Finding the biaxial strain in the (001) plane at which Nb3AsP2 (Cm) has the desired density

This search concerns Nb3AsP2 (Cm): which biaxial strain in the (001) plane brings its density to 6.841 g/cm³, within 0.020 g/cm³? Each run is a calculation with PET-MAD-S 1.6 in UPET. Runs can be carried out at the following settings only: 0, +1.5, +3 and +4.5 %.

Starting at 0 %, the result is 6.971 g/cm³. As stretching a crystal usually lowers its density, and the present result is too high, the setting +1.5 % lies on the appropriate side. Its run gives 6.850 g/cm³. The target is 6.841 g/cm³, and this result falls within the tolerance. The search ends after two runs.